Which of the crystals with the wurtzite structure has the band gap I am after

I am searching 13 crystals with the wurtzite structure for a band gap of 1.14 eV, within 0.20 eV, calculating one candidate at a time with WC in FLEUR. Geometries: relaxed earlier with PBEsol, then kept fixed for these calculations. The table below gives the mean atomic mass of each candidate, which I already had.

\begin{tabular}{lr}
\hline
candidate & mean atomic mass (u) \\
\hline
LiCl & 21.20 \\
SiGe & 50.36 \\
HgTe & 164.09 \\
HgSe & 139.78 \\
CuO & 39.77 \\
BeSe & 43.99 \\
MgO & 20.15 \\
MnTe & 91.27 \\
MgSe & 51.64 \\
LiI & 66.92 \\
InS & 73.44 \\
GaN & 41.87 \\
AgI & 117.39 \\
\hline
\end{tabular}

From what I have seen before for crystals with the wurtzite structure, the band gap tends to fall as the mean atomic mass rises. I pick candidates on that basis.

Candidate 1 is LiI. Result: 4.32 eV. That is too high, so next is a crystal with a higher mean atomic mass: HgSe, at 139.78 u. It gives 0.00 eV. The linear estimate from the last two results is a mean atomic mass of about 120.55 u. The closest remaining candidate is AgI, at 117.39 u, which gives 1.22 eV. Close enough to 1.14 eV. This is the one.